Selecting among crystals of space group P4/mmm by their density

The question addressed here is which of 13 crystals of space group P4/mmm reaches a density of 6.9 g/cm³, allowing a deviation of 0.4 g/cm³. Candidates were calculated singly with LDA in VASP. The table below lists the mean atomic mass of each candidate, which is already known.

\begin{tabular}{lr}
\hline
candidate & mean atomic mass (u) \\
\hline
CaLa & 89.5 \\
Ta5Mo3 & 149.1 \\
LaScAl2O6 & 33.4 \\
Ca2TiRuO6 & 32.5 \\
TiAl2Ag & 52.4 \\
LaB4C2 & 29.5 \\
TiAl5CoMo & 42.2 \\
Sc4Al2CuAg & 50.7 \\
TiGa & 58.8 \\
ZrTi2Pb3O9 & 63.5 \\
Hf2CN & 95.7 \\
In2AgBi & 136.6 \\
SrTi2PbO6 & 48.7 \\
\hline
\end{tabular}

For crystals of space group P4/mmm, earlier results indicate that the density is mostly higher where the mean atomic mass is higher. The choice of candidates follows this tendency. Starting with ZrTi2Pb3O9, the result is 8.4 g/cm³. To lower the result, a candidate with a lower mean atomic mass is needed. SrTi2PbO6, at 48.7 u, gives 6.9 g/cm³. The search ends with SrTi2PbO6, whose value of 6.9 g/cm³ meets the target. In total, two runs were needed.